**Search among gold-doped crystals that contain silicon for a prescribed change in volume per atom**

Among 11 gold-doped crystals that contain silicon, a crystal with a change in volume per atom of 2.061 %, within 0.100 %, was sought. The change in volume per atom was calculated for one candidate at a time with HSE06 in the unnamed code. Earlier calculations give the following values of the distance to the site's neighbours for the candidates.

\begin{tabular}{lrrr}
\hline
candidate & crystal structure & defect & mean distance to neighbours (Å) \\
\hline
Si3N4 & P6\_3/m & Au-doped, cell of 42 atoms & 2.0304 \\
CdCuAgSiTe4 & I-4 & Au-doped, cell of 40 atoms & 2.7567 \\
CdSiP2 & I-42d & Au-doped, cell of 40 atoms & 2.4581 \\
Pd2Si & P-62m & Au-doped, cell of 27 atoms & 2.5196 \\
Si2N2O & Cmc2\_1 & Au-doped, cell of 40 atoms & 2.0268 \\
Pt2Si & P31m & Au-doped, cell of 27 atoms & 2.8208 \\
Ag2HgSiTe2Se2 & C2 & Au-doped, cell of 32 atoms & 2.6994 \\
ZnCdSi2As4 & I-4 & Au-doped, cell of 64 atoms & 2.5395 \\
ZnCdSi2P4 & I-4 & Au-doped, cell of 40 atoms & 2.4333 \\
SiO2 & rutile & Au-doped, cell of 48 atoms & 1.9774 \\
Ag2SiTe3 & Cmc2\_1 & Au-doped, cell of 36 atoms & 2.7556 \\
\hline
\end{tabular}

Among gold-doped crystals that contain silicon, a larger distance to the site's neighbours has mostly gone with a smaller change in volume per atom in earlier results, and the selection was made accordingly.

For Au-doped SiO2, the first candidate, the calculated change in volume per atom is 3.571 %. The value lies above the target. Au-doped ZnCdSi2P4, whose distance to the site's neighbours is larger at 2.4333 Å, was calculated next and gives -0.767 %. This is below the target, so a crystal with a smaller distance to the site's neighbours was chosen next: Au-doped Si2N2O, whose distance to the site's neighbours is 2.0268 Å. It gives 1.271 %. The search was stopped after three runs. According to the results so far and the rule used to select candidates, the sought crystal should have a distance to the site's neighbours in the range 1.9774 Å to 2.0268 Å. No untried candidate lies in this range, and the closest value obtained was 1.271 %, for Au-doped Si2N2O.